At which pressure does the lattice parameter c of KGdIr2S6 (P4/mmm) come to 9.5361 Å, within 0.0030 Å? This was determined from MACE-MPA-0 calculations in MACE 0.3.16. Calculations can be carried out at 0, 1, 2 and 4 GPa only.

A first calculation was made at 0 GPa, giving 9.5703 Å. The value so far is too high. Since pressure usually shortens the lattice parameters, the next run uses 1 GPa, which gives 9.5534 Å.

A straight line through the last two runs reaches the target at about 2.0 GPa. The nearest available setting is 2 GPa, which gives 9.5373 Å. That lies within the tolerance, and no further runs were needed.